The task is to find the biaxial strain in the (001) plane at which NbW2Mo2 (Fmm2) has a density of 13.080 g/cm³, give or take 0.020 g/cm³. We use MACE-MPA-0 in MACE and try one setting after another. Only -1.5, -0.75, 0, +0.75 and +1.5 % are available as settings for the runs, and any answer must be chosen from among them.

The first run is made at 0 % and gives a value of 13.281 g/cm³. With a value that is too high, we can use what physics tells us to pick the next setting. In this case stretching a crystal usually lowers its density, which points toward +0.75 %, and that setting gives 13.185 g/cm³.

Using a straight line through the last two points, we estimate that the target lies at about +1.57 %. The run at +1.5 %, the nearest available setting, yields 13.089 g/cm³. The result lies within the tolerance, which means the search is finished. Reaching 13.080 g/cm³ took three runs.

For reference, here are all of these runs again, in the order they were made.

```
strain (%)  density (g/cm³)
0                    13.281
0.75                 13.185
1.5                  13.089
```